Crystals that contain gallium with a given minimum direct gap

The search seeks, among 15 crystals that contain gallium, one with a minimum direct gap of 1.4 eV to within 0.1 eV, calculating each candidate in turn with PBE in GPAW. The table lists the known mean atomic mass of every candidate.

| candidate | mean atomic mass (u) |
|---|---|
| Al2GaAs3 (I-4m2) | 58.08 |
| Al3GaB2As6 (Cm) | 51.82 |
| AlGaCu2S4 (I-4) | 44.00 |
| AlGa2InP4 (Pm) | 50.64 |
| Y6GaInN8 (C2/m) | 51.88 |
| Li4Y3GaSe8 (R3m) | 62.25 |
| GaAlSb2 (Pmc2_1) | 85.06 |
| Al5GaInAs7 (Cm) | 60.28 |
| AlGaInAs3 (Imm2) | 72.72 |
| GaPO4 (I-4) | 27.45 |
| ScGaO3 (P6_3/mmc) | 32.54 |
| VGaC2 (R3m) | 36.17 |
| Ga3AlAs4 (P3m1) | 66.98 |
| AlGaO3 (R3m) | 28.94 |
| GaInN2 (P-4m2) | 53.14 |

In earlier results for crystals that contain gallium, those with a higher mean atomic mass mostly showed a smaller minimum direct gap. Candidates are chosen with this in mind.

ScGaO3 is taken first and gives 2.7 eV. The value is too high. AlGa2InP4 is calculated next, because its mean atomic mass of 50.64 u is higher. The result is 1.1 eV. A straight line through the last two results puts the target at a mean atomic mass of about 47.25 u. Of those left, AlGaCu2S4 comes nearest (44.00 u) and gives 1.0 eV. AlGaCu2S4 moves the result away from the target, so more than mean atomic mass matters. Since the value is too low, VGaC2 follows, with its lower mean atomic mass of 36.17 u. The result is 1.4 eV. It is thus the crystal sought, found after four runs.